Search over biaxial strain in the (001) plane for a target mean nearest-neighbour distance in Ge4TeSeS2 (Pm)

Calculations with rev-vdW-DF2 in VASP are used to find the biaxial strain in the (001) plane at which the mean nearest-neighbour distance of Ge4TeSeS2 (Pm) equals 2.508 Å to within 0.001 Å. Calculations are restricted to the settings -1, 0, +1 and +2 %.

Starting at −1 %, the result is 2.501 Å.
The result so far is too low, and stretching a crystal usually moves its atoms apart. On that basis the search continues with +1 %, which returns 2.508 Å.
The search ends here, since the result is close enough to the target. Total: two runs.